The task is to find, among 12 crystals of three elements, a crystal whose effective hole mass lies within 0.07 mₑ of 0.48 mₑ. Candidates are calculated one after the other with vdW-DF-C09 in SIESTA. For each candidate, the minimum direct gap is already known from earlier calculations and is given below.

```json
[
  {"candidate": "Al3As2P", "structure": "P3m1", "minimum direct gap (eV)": 2.2},
  {"candidate": "NaGaSe2", "structure": "R-3m", "minimum direct gap (eV)": 0.9},
  {"candidate": "HfPtS4", "structure": "P2/m", "minimum direct gap (eV)": 0.8},
  {"candidate": "Ge4Se3S", "structure": "Pm", "minimum direct gap (eV)": 0.9},
  {"candidate": "Mg2SeS", "structure": "P3m1", "minimum direct gap (eV)": 2.6},
  {"candidate": "Ca2SO", "structure": "P4/mmm", "minimum direct gap (eV)": 2.2},
  {"candidate": "ScGaO3", "structure": "R3c", "minimum direct gap (eV)": 3.7},
  {"candidate": "ScAlN2", "structure": "P4/mmm", "minimum direct gap (eV)": 0.6},
  {"candidate": "SrZn2P2", "structure": "P-3m1", "minimum direct gap (eV)": 0.9},
  {"candidate": "SnSiO4", "structure": "Pmn2_1", "minimum direct gap (eV)": 1.6},
  {"candidate": "Si3SnO8", "structure": "C2/m", "minimum direct gap (eV)": 2.8},
  {"candidate": "GaIn4P5", "structure": "I-4", "minimum direct gap (eV)": 0.7}
]
```

For crystals of three elements, earlier results indicate that the minimum direct gap and the effective hole mass tend to rise together: a larger minimum direct gap mostly means a larger effective hole mass. The choice of candidates follows this.

The first candidate is Si3SnO8, and its effective hole mass comes out as 1.32 mₑ. This is above the target, and SnSiO4 is chosen next for its smaller minimum direct gap of 1.6 eV. It yields 1.89 mₑ. Against the rule of thumb, SnSiO4 took the result further from the target. The minimum direct gap is therefore not all that matters, and the search proceeds. With the value too high, a candidate with a smaller minimum direct gap follows. ScAlN2, whose minimum direct gap is 0.6 eV, gives 0.30 mₑ. A straight line through the last two results puts the target at a minimum direct gap of about 0.7 eV. Of the candidates left, GaIn4P5 comes nearest (0.7 eV), and it gives 0.13 mₑ. With GaIn4P5, the result moved in the wrong direction, so the minimum direct gap does not fully determine the outcome. The search continues from here. With the value too low, a candidate with a larger minimum direct gap follows. NaGaSe2, whose minimum direct gap is 0.9 eV, gives 0.50 mₑ. The search ends here, as this crystal is the one that was looked for.